Search over strain along [001] under uniaxial stress for a target density in Cd2Sb2O7 (Fd-3m)

At which strain along [001] under uniaxial stress does the density of Cd2Sb2O7 (Fd-3m) come to 6.95 g/cm³, to within 0.01 g/cm³? Calculations with PBEsol in VASP 6.6.1 are used to answer this. Calculations are available only at the following settings: 0, +1, +2 and +3 %.

The first run, at 0 %, gives 7.00 g/cm³. So far the result is too high. It is known that stretching a crystal usually lowers its density. The search therefore moves to +1 %, which yields 6.97 g/cm³.

From the last two runs, a linear estimate puts the target at about +1.7 %. Of the settings available, +2 % lies closest, and there the result is 6.94 g/cm³. This value meets the target of 6.95 g/cm³ within the tolerance, which concludes the search.